This search goes through 10 crystals that contain niobium looking for a formation energy of -0.87 eV/atom, within 0.07 eV/atom. We run r2SCAN in the unnamed plane-wave code on one candidate at a time.

The table gives the known mean atomic mass of each candidate.

| candidate | mean atomic mass (u) |
|---|---|
| NbWSiGe (Pmm2) | 94.4 |
| ZrHf2NbN4 (Cmmm) | 74.6 |
| ZrTiNb2B8 (Cmmm) | 34.3 |
| TaNbGe (P3m1) | 115.5 |
| Ti3NbSi8 (Cm) | 38.4 |
| NbAsO4 (Pnna) | 38.6 |
| Nb3Al (Pm-3n) | 76.4 |
| NbAl5Co4 (P4/mmm) | 46.4 |
| TiTaNbAl5 (P4/mmm) | 57.1 |
| NbAlMo2 (Heusler) | 77.9 |

Earlier results for crystals that contain niobium show that those with a higher mean atomic mass mostly have a higher formation energy. We use this to guide the choice.

First up is NbWSiGe, with a formation energy of -0.08 eV/atom.

To bring the value down to the target, we chose a crystal with a lower mean atomic mass, namely TiTaNbAl5 at 57.1 u. The result is -0.39 eV/atom.

The result is above the target, so the next pick has a lower mean atomic mass. That is Ti3NbSi8, with 38.4 u, and it gives -0.52 eV/atom.

Too high. Going to a lower mean atomic mass, we tried ZrTiNb2B8 (34.3 u) and got -0.92 eV/atom.

With that, we have found the crystal we wanted, and no further candidates need checking.